Using PBEsol in the unnamed code, we calculate the elastic constant C11 of one candidate after another from 11 crystals that contain bismuth until one comes within 5.0 GPa of 197.8 GPa. The table below lists the mean nearest-neighbour distance of each candidate, taken from earlier calculations.

| candidate | structure | mean nearest-neighbour distance (Å) |
|---|---|---|
| TiBiO3 | cubic perovskite | 2.12 |
| Ca4Bi2O | I4/mmm | 2.68 |
| Ga4CdBi4S | R3m | 2.64 |
| AlGaBi2 | R3m | 2.74 |
| GaIn2Bi3 | I-4m2 | 2.83 |
| Bi2Se3 | P-3m1 | 2.89 |
| RbBiTe2 | P6_3/mmc | 3.26 |
| BiVO4 | P4/nbm | 1.85 |
| Li4TaNbVBiO12 | R3 | 1.91 |
| Ga2InBi2P | P3m1 | 2.59 |
| Pt2Bi3Sb | R-3 | 2.74 |

Among crystals that contain bismuth, a larger mean nearest-neighbour distance has mostly gone together with a lower elastic constant C11 in earlier results, and this is used to choose among the candidates.

The search begins with Pt2Bi3Sb, for which the calculation gives 143.0 GPa.

That is too low, so the next candidate is a crystal with a smaller mean nearest-neighbour distance: Ga2InBi2P, whose mean nearest-neighbour distance is 2.59 Å. It gives 69.2 GPa.

Contrary to the rule of thumb, Ga2InBi2P takes us further from the target. Clearly mean nearest-neighbour distance is not the only factor, and we continue. As the result lies below the target, the next choice is Li4TaNbVBiO12, with a smaller mean nearest-neighbour distance of 1.91 Å. It gives 195.8 GPa.

This crystal meets the requirement, and the search is complete.